**Finding the biaxial strain in the (010) plane that gives NiSbTe4 (P2/m) the wanted in-plane stress**

At which biaxial strain in the (010) plane does the in-plane stress of NiSbTe4 (P2/m) come to 0.759 GPa, within 0.200 GPa? Calculations with LDA in CP2K answer this. You may choose from -1.6, -0.8, +0.8 and +1.6 %, and no other settings are possible.

We start at +1.6 % and obtain 1.464 GPa. So far the result is too high, and it is known that more stretching needs more tensile stress. The search therefore continues with −0.8 % and obtains −0.835 GPa. From a linear estimate based on the last two runs, the target lies near +0.86 %. The closest setting we can use is +0.8 %, giving 0.772 GPa. This meets the target: at +0.8 % the value is 0.772 GPa, close enough to 0.759 GPa, after three runs in total.